**Screening crystals that contain zirconium by maximum zone-centre phonon frequency without LO shift**

Which of 16 crystals that contain zirconium comes to a maximum zone-centre phonon frequency without LO shift of 626.06 cm⁻¹, give or take 10.00 cm⁻¹? To find out, PET-OMat-S calculations in UPET are run for one candidate at a time.

Earlier calculations give the mean nearest-neighbour distance of each candidate, as listed in the table below.

```
candidate   structure  mean nearest-neighbour distance (Å)
Zr4Ta2CN5        P3m1                                 2.28
ZrHfSi2        P2_1/m                                 2.60
ZrTaMo2Si4       Pmm2                                 2.56
ZrHfO4          I-4m2                                 2.07
ZrTi5N6         P-3m1                                 2.15
ZrHfC          Pmn2_1                                 2.29
ZrHfNbN3         I4mm                                 2.21
Zr2Hf2NbN5     I4/mmm                                 2.25
Zr5TiN6          Pmmm                                 2.25
ZrSnO4           Cmmm                                 2.10
ZrHf3N4        I4/mmm                                 2.26
ZrTi2WSi4          Pm                                 2.51
ZrTiNiSi3        Amm2                                 2.55
Zr4SiGe3         Pmm2                                 2.77
ZrTi2Mo2N5       C2/m                                 2.09
ZrHfAl2Au2      P-62m                                 2.70
```

For crystals that contain zirconium, earlier calculations indicate that where the mean nearest-neighbour distance is larger, the maximum zone-centre phonon frequency without LO shift is mostly lower. This trend steers the search. Starting with ZrHfC, the calculation gives 590.69 cm⁻¹. Since the result lies below the target, the next candidate should have a smaller mean nearest-neighbour distance. The crystal ZrHfNbN3, with 2.21 Å, gives 551.29 cm⁻¹. The rule of thumb fails for ZrHfNbN3, whose result lies further from the target than before. Evidently the mean nearest-neighbour distance is not the only factor, and the search proceeds. As the result is too low, the search moves to a smaller mean nearest-neighbour distance and takes ZrHfO4 (2.07 Å), which comes out at 620.64 cm⁻¹. The result lies within the allowed deviation from the target, and this crystal ends the search.